This section follows a search among 10 crystals of space group I-4m2 for a band gap of 2.24 eV, within 0.09 eV, in which the candidates are calculated one at a time with LDA in CP2K 2026.2.

As a starting point, the following table lists the volume per atom for each candidate, as known from earlier calculations.

| candidate | volume per atom (Å³) |
|---|---|
| Ti2CO2 | 11.881 |
| Al3Ga2P5 | 19.896 |
| In2CuAsSe2 | 24.962 |
| AlIn2SbP2 | 25.652 |
| GaIn2Sb2As | 29.675 |
| AlGa4N5 | 11.007 |
| AlIn2Sb2N | 24.778 |
| GeSb2Se4 | 25.032 |
| Al2GaN3 | 10.512 |
| AlGa2Sb3 | 27.988 |

Earlier results for crystals of space group I-4m2 show that those with a larger volume per atom mostly have a smaller band gap. This guides the choice among the candidates. For the first candidate, Al3Ga2P5, the band gap is found to be 1.45 eV. Since the result falls short of the target, we turn to a smaller volume per atom and take Ti2CO2, with 11.881 Å³, which gives 0.70 eV. With Ti2CO2 the result moves away from the target rather than towards it. The volume per atom is thus not all that matters, though it still guides the further search. As the last result is too low, we move to Al2GaN3, whose volume per atom is smaller at 10.512 Å³, and obtain 3.21 eV. Joining the last two results by a straight line suggests a volume per atom of about 11.041 Å³ for the target. Among the crystals not yet calculated, AlGa4N5, with 11.007 Å³, lies nearest, and its result is 2.23 eV. This meets the target 2.24 eV within the tolerance, and the search among the crystals concludes after four runs.